This section seeks the pressure that brings the electronic permittivity of SbI3 (R-3) to 9.462 within 0.300, using a series of PBE+D3(BJ) calculations in VASP 6.6.1. The set of settings at which calculations were possible is limited to 0, 2, 4 and 8 GPa.

The starting point is 0 GPa, for which the calculation returns 7.598.

A value that is too low at an extreme setting leaves only one direction open. Accordingly, 4 GPa was examined next, and it gave 10.652.

A linear estimate from the last two runs places the target near 2.4 GPa. The closest setting that can be used is 2 GPa, and there the value is 9.378.

This value meets the target of 9.462 within the tolerance, so no further runs are required.